It is to be found which of 11 crystals that contain gallium reaches a formation energy of -0.171 eV/atom to within 0.009 eV/atom. For this, PBEsol calculations in VASP 6.6.1 are run on one candidate at a time. The following table lists the mean nearest-neighbour distance of the candidates, taken from earlier calculations.

| candidate | structure | mean nearest-neighbour distance (Å) |
|---|---|---|
| GaPbBiTe4 | I-4m2 | 2.91 |
| AlGa3Bi2As2 | Cm | 2.53 |
| GaCo2NiN | P4/mmm | 2.00 |
| AlGa7As5N3 | Cm | 2.13 |
| Al7GaCu4 | R3m | 2.48 |
| V2Ga3As3 | R32 | 2.57 |
| Ga4In2As5P | Cm | 2.45 |
| Al2GaIn3Sb4As2 | C2 | 2.74 |
| Al2GaP2N | I-4m2 | 2.16 |
| Al3GaSb3As | R3m | 2.56 |
| TaGaPb2N4 | P4mm | 2.06 |

Among crystals that contain gallium, a larger mean nearest-neighbour distance has mostly been found together with a higher formation energy in earlier results. The choice of the next candidate is guided by this. A first calculation was made for Al2GaIn3Sb4As2, giving 0.015 eV/atom. Since the result was too high, Ga4In2As5P was chosen next for its smaller mean nearest-neighbour distance of 2.45 Å. A value of -0.266 eV/atom was obtained. From a straight line through the last two points, the target is expected at a mean nearest-neighbour distance of about 2.55 Å. The run was made for Al3GaSb3As, whose mean nearest-neighbour distance of 2.56 Å is closest, giving -0.160 eV/atom. That is too high, so the next candidate should have a smaller mean nearest-neighbour distance: AlGa3Bi2As2, with a mean nearest-neighbour distance of 2.53 Å. It gives -0.085 eV/atom. Contrary to the rule of thumb, AlGa3Bi2As2 gave a value further from the target, which shows that the mean nearest-neighbour distance does not decide the matter alone. The search was then continued. Since the result was too high, Al7GaCu4 was chosen next for its smaller mean nearest-neighbour distance of 2.48 Å. A value of -0.171 eV/atom was obtained. The target of -0.171 eV/atom is met by this crystal, so the search is ended here.